Which of the crystals that contain phosphorus has the wanted volume per atom?

Out of 10 crystals that contain phosphorus, which one has a volume per atom of 22.76 Å³ (within 0.06 Å³)? To find out, we calculated the volume per atom for the candidates one after the other, using GFN1-xTB in tblite.

The known mean atomic mass values of the candidates are these:

```
candidate,mean atomic mass (u)
Al2Ga2SbAs2P (Fmm2),62
AlGa7SbAs5P2 (Pm),67
Ga4In2As3P3 (Cm),69
Al3Ga4As6P (R3m),60
Ga3In3As2P4 (Cm),69
AlGaIn2P4 (P3m1),56
Al4InAs2P3 (R3m),47
Ga6SbAs3P2 (Cm),69
Ga5InAs3P3 (P3m1),65
Al3InP4 (R3m),40
```

Earlier results for crystals that contain phosphorus show that those with a higher mean atomic mass mostly have a larger volume per atom. We used this to guide which candidate to try.

We started with AlGaIn2P4, which gives 24.01 Å³.

This is higher than we want, so we went to Al3InP4, whose mean atomic mass of 40 u is lower. We get 22.72 Å³.

So this is the crystal we were looking for.